Adjustment of biaxial strain in the (0001) plane to set the minimum direct gap of BN (P6_3/mmc)

The biaxial strain in the (0001) plane at which BN (P6_3/mmc) has a minimum direct gap of 3.555 eV (tolerance 0.008 eV) is determined from a series of rVV10 calculations with VASP. Calculations are available only at -1, -0.5, 0, +0.5 and +1 %.

An initial calculation at 0 % gives 3.601 eV. Above target, direction unknown. A second run at +1 % gives 3.519 eV. By a linear estimate from the two latest runs, the target lies at about +0.56 %. The run is made at +0.5 %, the nearest possible setting, and gives 3.560 eV. The deviation from the target 3.555 eV is within the tolerance, so the search stops here.